The volume per atom of ZrTiPb2O6 (I4/m) is to be brought to 12.7 Å³, within 0.1 Å³, by choosing the biaxial strain in the (001) plane. Each run is a PBEsol calculation in VASP. Only -1.6, -0.8, 0, +0.8 and +1.6 % may be used as settings for the runs.

A first calculation at 0 % yields 13.0 Å³. The current result is too high. Given that stretching a crystal usually gives it more volume, -1.6 % is the sensible next choice, and it yields 12.7 Å³. That lies within the tolerance, and the search is complete after two runs.